WMoS4 (single layer): finding the strain along the line at right angles to a shortest lattice vector under uniaxial stress that gives the wanted band gap

Here we look for a strain along the line at right angles to a shortest lattice vector under uniaxial stress that brings the band gap of WMoS4 (single layer) to 1.319 eV. The tolerance is 0.020 eV. The runs use PBE in GPAW. Only a fixed set of settings can be run: 0, +1.5, +3 and +4.5 %.

We start at 0 %. The result is 1.703 eV.

Since the first setting was at the end of the list and gave a value that is too high, the remaining settings all lie on one side. We take +1.5 %. The result is 1.584 eV.

A straight line through the last two runs reaches the target at about +4.8 %. The nearest available setting is +4.5 %. It gives 1.325 eV.

The search ends here, after three runs, since this result meets the target within the tolerance.